The task is to set the biaxial strain in the (001) plane so that the Poisson's ratio of ScInN2 (P-4m2) is 0.3660, give or take 0.0010. We use PBEsol calculations in Quantum ESPRESSO. Only the following settings are possible for the runs: -2, -1, 0, +1 and +2 %.

The first run is at 0 %. It gives 0.3589. The value is too low. With only one run, we do not know which direction helps. We try +1 % next and get 0.3545. Fitting a straight line to the last two runs, we expect the target at about -1.6 %. We run at -2 %, as close as we can get. The result is 0.3761. From the last two runs, a straight line puts the target near -0.6 %. We use -1 %, which is nearest. This gives 0.3658. This is within the tolerance, and the search is finished.

The table below lists all runs in the order they were made.

| strain (%) | Poisson's ratio |
|---|---|
| 0 | 0.3589 |
| 1 | 0.3545 |
| -2 | 0.3761 |
| -1 | 0.3658 |